Using ABINIT 10.8.3 with PBE, the band gap was computed candidate by candidate to find which of 10 crystals that contain indium comes to 1.282 eV within 0.090 eV. The mean atomic mass is already known for every candidate and is listed below.

```
candidate       structure  mean atomic mass (u)
Li2In2SiGe3O12         P1                  34.1
AlIn2N3            Cmc2_1                  49.8
In2O3                C2/m                  55.5
Li5In3O4             C2/m                  36.9
AlGaInP3             Imm2                  50.7
AlIn5P2N4              Cm                  59.9
Al2GaIn5P8           Amm2                  59.1
GaIn5Sb4P2             Cm                  99.4
Al3InN4                Cm                  31.5
Al3InP4               R3m                  40.0
```

In earlier results for crystals that contain indium, a higher mean atomic mass usually came with a smaller band gap. Candidates were selected with this in mind.

First in line is In2O3, yielding 0.726 eV.

Since the value falls short, a candidate with a lower mean atomic mass comes next. That is Al3InP4 (40.0 u), which gives 1.228 eV.

This matches 1.282 eV within the tolerance, and the search ends with this crystal.